At which thickness of a film with (100) faces does the surface energy of HfSi (Pnma) reach 2.526 J/m², within 0.005 J/m²? We answer this with optB88-vdW calculations in CP2K. Only the settings 3.5, 6.9, 10.4 and 13.8 Å can be computed, and the search is restricted to them.

Starting from 6.9 Å, the calculation returns 2.581 J/m². This is too high, and one run does not show which way to go. A second run at 10.4 Å gives 2.626 J/m².

Wrong direction: the next run goes to 3.5 Å, on the opposite side, and yields 2.523 J/m². With this, the target is met and the search is complete.